Among 13 films that contain aluminium, we search for one whose work function equals 4.23 eV to within 0.03 eV. Each candidate is calculated in turn with PBE in CP2K 2026.2.

Earlier calculations give the mean nearest-neighbour distance of each candidate, as listed in the following table.

| candidate | crystal structure | film | mean nearest-neighbour distance (Å) |
|---|---|---|---|
| Al3Ni2(0001) | P-3m1 | 9.8 Å | 2.4261 |
| AlCo2Si2(0001) | P-3m1 | 13.9 Å | 2.3154 |
| GaAlAs2(110) | P4/mmm | 13.4 Å | 2.6165 |
| TiAl4(001) | – | 10 Å, Al at the surface | 2.7159 |
| Ta5Al4Ge6(0001) | – | 11 Å, Al at the surface | 2.6602 |
| Hf3AlGe2(101) | – | 8 Å, Al at the surface | 2.7089 |
| TiAl3Ni(001) | – | 10 Å, Ni at the surface | 2.5200 |
| TiAlCoRh(110) | P4mm | 8.5 Å | 2.4852 |
| TiAl2(010) | Cmmm | 12.1 Å | 2.7287 |
| AlIr(11-20) | R-3m | 8.4 Å | 2.5743 |
| Al3Ni2Cu(010) | Cmmm | 18.4 Å | 2.4987 |
| AlNi(001) | P2_13 | 11.6 Å | 2.4158 |
| AlB2(11-20) | P6/mmm | 7.5 Å | 1.9126 |

Earlier results give a useful pointer here: among films that contain aluminium, those with a larger mean nearest-neighbour distance tend, in most cases, to have a smaller work function.

We begin with AlB2(11-20), for which the calculation gives 4.88 eV.

This is too high, so a crystal with a larger mean nearest-neighbour distance is chosen next: AlNi(001), with a mean nearest-neighbour distance of 2.4158 Å. It gives 4.46 eV.

A straight line through the last two results puts the target at a mean nearest-neighbour distance of about 2.6914 Å. Among the remaining candidates, Hf3AlGe2(101) comes nearest, at 2.7089 Å, and it gives 4.24 eV.

Since this result falls within the tolerance, this is the crystal that was sought, found after three runs.